# Finding the biaxial strain in the (001) plane that gives RbI (CsCl type) a chosen minimum direct gap

For RbI (CsCl type), we want the biaxial strain in the (001) plane that gives a minimum direct gap of 4.64 eV within 0.01 eV. Calculations with HSE06@PBE in GPAW 26.7.0 settle this. Structure relaxation had been done separately, with PBEsol. We can run the calculations at -2, -1, 0, +1 and +2 %, and at no other settings.

We start at 0 % and obtain 4.76 eV. The value is above the target. Since one run gives no direction, we try +2 % next, which gives 4.53 eV. From the last two runs, a linear estimate places the target at about +1.0 %. At +1 %, the nearest available setting, we obtain 4.64 eV. This is within the tolerance, so the search ends here.

The runs described above are listed here in the sequence in which they were done.

```
strain (%)  minimum direct gap (eV)
0                              4.76
2                              4.53
1                              4.64
```